Which share of Ir replaced by Cu gives Ir (fcc) the wanted lattice parameter a

Search for Ir (fcc): at what share of Ir replaced by Cu is the lattice parameter a equal to 3.5718 Å, within 0.0100 Å? Each run is a PBEsol calculation in VASP 6.6.1. Runs are available only at 0, 25, 50, 75 and 100 %.

Starting at 25 % gives 3.7892 Å. Too high. A second run at 75 % shows which way to go. It gives 3.6458 Å.

Still short of the target, in the right direction. The next run is at 100 %, giving 3.5673 Å. This is within the tolerance. The search ends. For exactly 3.5718 Å, interpolation between runs gives about 98.6 %.